Among 14 crystals that contain aluminium, one with a volume per atom of 28.54 Å³, within 0.60 Å³, is to be found. Candidates are calculated one by one with PBEsol in VASP 6.6.1. To guide the search, we use the mean atomic mass of each candidate, which is already available:

| candidate | mean atomic mass (u) |
|---|---|
| LaY2Al3O9 (Cm) | 36.11 |
| Ti2AlCo2Ir (Amm2) | 72.13 |
| Al4SbP3 (R3m) | 40.33 |
| AlGaBN3 (P3m1) | 24.92 |
| Sc2AlN3 (Imm2) | 26.49 |
| ZnAlInSe4 (I-4) | 74.72 |
| AlNi4As3 (P-3m1) | 60.81 |
| Al3In2Sb3As2 (Cm) | 82.57 |
| Al3NiAg (P3m1) | 49.50 |
| YAl2Ni (P4/mmm) | 50.39 |
| Al10GaInN12 (C2/m) | 25.94 |
| V2Al3As3 (R32) | 50.95 |
| Al3Cu2Rh (P4/mmm) | 51.82 |
| AlGa2InP4 (P-4m2) | 50.64 |

For crystals that contain aluminium, earlier results suggest that the volume per atom tends to be larger when the mean atomic mass is higher. We let this guide the search.

We start with Sc2AlN3. The calculation gives 12.93 Å³. Too low. We therefore choose ZnAlInSe4, whose mean atomic mass is higher (74.72 u), and find 24.92 Å³. The result is below the target. The next candidate should have a higher mean atomic mass, so we take Al3In2Sb3As2 (82.57 u) and obtain 28.43 Å³. This is the crystal we were looking for, so the search ends after three runs.